**Searching crystals of three elements for a target minimum direct gap**

Which of these 15 crystals of three elements has a minimum direct gap of 0.90 eV, give or take 0.20 eV? We go through them one by one, computing the minimum direct gap with PBE in CP2K.

From earlier calculations we already know the mean nearest-neighbour distance of each candidate, which is listed here:

```
candidate            mean nearest-neighbour distance (Å)
Si3C2O10 (C2)                                      1.491
Sc2CdO4 (spinel)                                   2.147
Al3GaSb4 (P3m1)                                    2.696
ZnSnP2 (I-42d)                                     2.446
SiGeO4 (P-3m1)                                     1.662
Au2SnS3 (Cc)                                       2.366
Ti3Bi4O12 (I4/mmm)                                 2.061
Na3ScI6 (Fm-3m)                                    3.166
LuAlO3 (P6_3/mmc)                                  1.941
HfSi3O8 (Fmm2)                                     1.646
Al4SbP3 (Amm2)                                     2.425
HfZnP2 (R3m)                                       2.444
CdHF (half-Heusler)                                2.334
Si5Ge6Sn (P-4m2)                                   2.455
LiNbN2 (R-3m)                                      2.155
```

So, going by earlier results for crystals of three elements, a larger mean nearest-neighbour distance mostly means a smaller minimum direct gap, and that is how the candidate is chosen.

We start with Sc2CdO4, and its minimum direct gap comes out as 2.74 eV. The result is too high, so a crystal with a larger mean nearest-neighbour distance comes next: Al3GaSb4, with a mean nearest-neighbour distance of 2.696 Å. It gives 0.38 eV. Drawing a straight line through the last two points, the target should sit near a mean nearest-neighbour distance of 2.575 Å. The closest remaining candidate is Si5Ge6Sn, at 2.455 Å, which gives 0.31 eV. The rule of thumb let us down with Si5Ge6Sn, whose result moved away from the target. The mean nearest-neighbour distance is only part of the picture, and we continue. Since that is too low, CdHF, with a smaller mean nearest-neighbour distance of 2.334 Å, is next. Result: 2.28 eV. Following a straight line through the last two results lands at a mean nearest-neighbour distance near 2.419 Å. Al4SbP3, at 2.425 Å, is the nearest remaining match, and it gives 0.56 eV. We're below the target, so we pick Au2SnS3, whose mean nearest-neighbour distance of 2.366 Å is smaller. That gives 1.02 eV. So the search stops here, since this crystal is the one we were after, found after six runs.